**Search for a target density among crystals of three elements**

For 14 crystals of three elements, the question is which one reaches a density of 8.548 g/cm³ within 0.300 g/cm³. One candidate after another is calculated with revTPSS, using VASP.

The table below gives the mean atomic mass of each candidate, which is available in advance.

| candidate | structure | mean atomic mass (u) |
|---|---|---|
| AlGa4As5 | I-4 | 68.0 |
| Fe3RhN | Pm-3m | 56.9 |
| HfPbO3 | cubic perovskite | 86.7 |
| Al4AsP3 | Amm2 | 34.5 |
| B4AsP3 | Amm2 | 26.4 |
| AlAgTe2 | I-42d | 97.5 |
| Ti5Al2C3 | R-3m | 32.9 |
| MgCdTe2 | P3m1 | 98.0 |
| BaTiO3 | Amm2 | 46.6 |
| Mg3SO2 | P-3m1 | 22.8 |
| Ta2GaC | P6_3/mmc | 110.9 |
| VGe2Sb | R3m | 79.5 |
| GaInSb2 | P-4m2 | 107.0 |
| Hf3TiO8 | P-43m | 59.3 |

Previous results show a trend within crystals of three elements: a higher mean atomic mass mostly goes with a higher density. The search uses this to choose. As a starting point, Ta2GaC is calculated, giving a density of 13.147 g/cm³. This is too high, so a crystal with a lower mean atomic mass comes next: Hf3TiO8, whose mean atomic mass is 59.3 u. It gives 9.207 g/cm³. The last two results, on a straight line, point to a mean atomic mass near 50.7 u. Among the candidates not yet calculated, BaTiO3 (46.6 u) lies nearest and gives 6.025 g/cm³. A linear estimate puts the target at a mean atomic mass of about 56.7 u. Of the remaining crystals, Fe3RhN is nearest, at 56.9 u, and it yields 8.552 g/cm³. The result matches the target of 8.548 g/cm³ within the tolerance, so this is the crystal that was looked for.